Using PET-OMAD-S in UPET 0.3.1, I looked for the biaxial strain in the (10-10) plane at which the density of Ti (P6/mmm) equals 4.703 g/cm³ to within 0.009 g/cm³. I could only run the calculations at 0, +1, +2 and +3 %, so the answer has to come from those settings.

At 0 %, the result is 4.831 g/cm³. So far the value was too high. It is well established that stretching a crystal usually lowers its density, so the next setting to try was +2 %, and it gave 4.701 g/cm³. This is within the tolerance, so the search is over.